Tuning the volume per atom of BiFeO3 (R3c) by strain along [0001] under uniaxial stress

Goal: find the strain along [0001] under uniaxial stress at which BiFeO3 (R3c) has a volume per atom of 12.362 Å³, within 0.007 Å³. We use r2SCAN calculations in the unnamed plane-wave code. The data set covers -1.5, -1, -0.5 and 0 % and no other settings.

Run 1 is at 0 %. The result is 12.446 Å³. The value so far is too high. Since stretching a crystal usually gives it more volume, the next run uses -0.5 %. It gives 12.408 Å³. Drawing a straight line through the last two results puts the target near -1.11 %. The closest setting we can use is -1 %. The result is 12.358 Å³. The result is within the tolerance, so no further run is needed.